## Finding the pressure at which TiAl (P4/mmm) reaches a given mean nearest-neighbour distance

The problem is to find the pressure at which the mean nearest-neighbour distance of TiAl (P4/mmm) reaches 2.694 Å, within 0.006 Å. Calculations with LDA in CP2K 2026.2 are used to answer it. Runs may be carried out at 0, 5, 10, 15 and 20 GPa, and at no other settings.

The calculation at 15 GPa, our starting point, gives 2.669 Å. We know from physics that pressure usually brings the atoms closer together. With the present value too low, the appropriate next setting is 5 GPa, and the calculation there gives 2.723 Å.

From a linear estimate based on the last two runs, the target should be reached at about 10.4 GPa. The run at 10 GPa, the nearest possible setting, gives 2.694 Å. This value is close enough to 2.694 Å, and the search is complete after three runs.